Among 11 crystals that contain lithium, a crystal with an effective electron mass of 0.17 mₑ within 0.02 mₑ is sought. The effective electron mass is calculated for one candidate at a time, with PBE in ABINIT 10.8.3. The band gap of each candidate is known from earlier calculations and is listed below.

```
candidate          band gap (eV)
Na3Li3Sb2 (P3m1)            0.90
LiTaO3 (R-3)                4.46
Li2GaInO4 (P-3m1)           2.06
Ba2Li2AsP (Pmm2)            0.68
Na3Li3As2 (P3m1)            0.65
CsLi6BiO6 (R-3m)            1.41
Li2Al2SeS3 (Pm)             1.56
BaLiBi (P-6m2)              0.38
KLiPdBr4 (Pmmm)             0.90
Li2PdH4 (I4/mmm)            1.32
Na3Li3P2 (P3m1)             1.08
```

Earlier results for crystals that contain lithium show that those with a larger band gap mostly have a larger effective electron mass. For crystals that contain lithium, this is used to guide the choice.

1. The first candidate is Li2Al2SeS3, with a calculated effective electron mass of 0.26 mₑ.
2. As the last value lies above the target, CsLi6BiO6, with a smaller band gap of 1.41 eV, follows. It yields 0.44 mₑ.
3. For CsLi6BiO6, the result departs from the target, against the expected tendency. This shows that more than the band gap is involved. The search proceeds. A smaller band gap is sought because the last value is too high. The candidate Na3Li3P2 (1.08 eV) is taken and gives 0.16 mₑ.

The crystal sought is thereby found, and no further candidates are examined.